## Screening crystals of space group I4/mcm for a specified formation energy

Candidates: 12 crystals of space group I4/mcm. Target: a formation energy of −1.443 eV/atom, within 0.100 eV/atom. Method SevenNet-0, code SevenNet 0.13.0, one candidate per run.

For all candidates, the mean atomic mass is known beforehand:

```
candidate,mean atomic mass (u)
Tl2Au,201.91
In2Ag,112.50
CsAgF3,59.55
LuYO3,62.37
Ta2Ni,140.20
KTlF4,53.25
SrRuO3,47.34
YGaO3,41.33
Nb2Ni,81.50
Au2Sn,170.88
SnPbO3,74.78
Ta2Be,123.64
```

The choice follows a trend seen in earlier results for crystals of space group I4/mcm: where the mean atomic mass is higher, the formation energy is mostly higher.

1. Starting with Ta2Ni gives a formation energy of −0.265 eV/atom.
2. The value is above the target, so Nb2Ni comes next. Its mean atomic mass, 81.50 u, is lower, and its result is −0.197 eV/atom.
3. The result for Nb2Ni moved away from the target, against the rule of thumb. Mean atomic mass alone does not decide the outcome. The search continues. To bring the value down, YGaO3 is taken next, with a lower mean atomic mass of 41.33 u. It gives −2.632 eV/atom.
4. A straight line through the last two results puts the target at a mean atomic mass of about 60.94 u. Of the remaining candidates, CsAgF3 comes nearest, with 59.55 u. It gives −1.846 eV/atom.
5. The straight line through the last two results reaches the target at a mean atomic mass of about 68.89 u, and SnPbO3 (74.78 u) is closest among those left. It gives −1.429 eV/atom.

The target value −1.443 eV/atom is met by this crystal, and the search stops.